The aim was to find the biaxial strain in the (001) plane at which the in-plane stress of Sn4TeSe2S (Pmm2) reached 1.9 GPa, within 0.2 GPa. This was done with PBEsol calculations in GPAW 26.7.0. Runs could be performed only at -2, -1, +1 and +2 %.

A first run was made at -1 % and gave -1.1 GPa. The result up to this point had been too low. As more stretching needs more tensile stress, +1 % lay on the side that should correct this, and it gave 1.0 GPa. A linear estimate from the last two runs put the target at about +1.9 %, so the next run was made at the nearest available setting, +2 %. It gave 1.9 GPa. This met the target within the tolerance, which concluded the search.